For MgZn2O3 (I-4m2), the biaxial strain in the (110) plane giving a mean nearest-neighbour distance of 1.9704 Å within 0.0006 Å is located with PBEsol calculations in VASP. Runs are restricted to -1, 0, +1 and +2 %, and no other settings can be used.

The first run, at 0 %, gives 1.9717 Å. It is known that stretching a crystal usually moves its atoms apart. With the current value too high, -1 % was therefore chosen next, and 1.9686 Å was obtained. The search ends without a match. The results for -1 % and 0 %, which are adjacent settings, bracket 1.9704 Å, yet both fall outside the tolerance. 0 % comes closest, at 1.9717 Å. Linear interpolation places the target at roughly -0.4 %.